The target is a density of 5.59 g/cm³ for ScTlS2 (P6_3/mmc), with a tolerance of 0.02 g/cm³. Runs with TPSS in VASP are made at different values of the biaxial strain in the (10-10) plane until it is met. Calculations are available only at -1.2, 0, +1.2 and +2.4 %.

The first setting tried is 0 %. It gives 5.62 g/cm³. The value so far is too high. It is known that stretching a crystal usually lowers its density. The next run therefore uses +2.4 %, which gives 5.44 g/cm³.

The target lies between the results at 0 % and +2.4 %. The next run is therefore at +1.2 %, between the two. It gives 5.53 g/cm³. The search ends without a setting inside the tolerance. The target of 5.59 g/cm³ falls between the results for the adjacent settings 0 % and +1.2 %. The better of these is 0 %, which gives 5.62 g/cm³. Interpolating linearly between them gives roughly +0.4 %.